## Target ionisation energy within films with (100) faces

Target: an ionisation energy of 4.1 eV within 0.1 eV, among 13 films with (100) faces. Each candidate is calculated in turn with PBEsol in the unnamed code.

Each candidate's band gap is already known from earlier calculations:

| candidate | crystal structure | film | band gap (eV) |
|---|---|---|---|
| In5Sb2P3(100) | Imm2 | 6.5 Å | 0.4 |
| ZrTiO4(100) | I-4m2 | 5.8 Å | 2.6 |
| SrB2C2(100) | I4/mcm | 10.8 Å | 1.2 |
| CdHgS2(100) | Pna2_1 | 10.8 Å | 0.9 |
| PbClF(100) | P4/nmm | 8.1 Å | 3.8 |
| SiO2(100) | P4_32_12 | 7.5 Å | 5.7 |
| ThHfSi2O8(100) | I-4m2 | 10.3 Å | 4.2 |
| YNbO4(100) | P2_1 | 10.2 Å | 2.8 |
| TiGeO4(100) | Cmmm | 12.8 Å | 1.6 |
| Cs2NF(100) | – | 7 Å, Cs at the surface | 0.7 |
| SrHfO3(100) | Pnma | 5.8 Å | 3.2 |
| Ca2SnO4(100) | Pbam | 14.3 Å | 1.8 |
| Ag3PSe4(100) | Pmn2_1 | 7.8 Å | 1.4 |

In earlier results for films with (100) faces, band gaps and ionisation energies mostly rise together: a larger band gap usually means a higher ionisation energy. This guides the choice. Ca2SnO4(100) first. Its ionisation energy comes out as 5.6 eV. The value is above the target, so the next candidate has a smaller band gap. This is Cs2NF(100) (0.7 eV), which gives 4.1 eV. Close enough to 4.1 eV, so this is the crystal sought.